### Searching crystals of space group I-4 that contain tellurium for a given mean nearest-neighbour distance

This search runs through 10 crystals of space group I-4 that contain tellurium one by one. It stops at a mean nearest-neighbour distance of 2.8194 Å, within 0.0080 Å. All calculations use AM05 in SIESTA.

Below, each candidate appears with its known mean atomic mass.

```
candidate   mean atomic mass (u)
MgIn2Te4                  109.19
GaCuBTe4                   93.50
ZnIn2Te4                  115.06
NaGa2AgTe4                 97.59
Al2CuAgTe4                 91.97
CaIn2Te4                  111.45
In2CdTe4                  121.78
NaAl2AgTe4                 86.90
LiAl2AgTe4                 84.90
Al2InAgTe4                 98.38
```

Earlier results cover crystals of space group I-4 that contain tellurium. In these, the mean nearest-neighbour distance is mostly larger where the mean atomic mass is higher. The search uses this as a guide.

First up: Al2CuAgTe4, with a calculated mean nearest-neighbour distance of 2.6345 Å. That is too low. The next candidate has a higher mean atomic mass: MgIn2Te4, at 109.19 u. It gives 2.8225 Å. This crystal meets the target of 2.8194 Å. The search stops.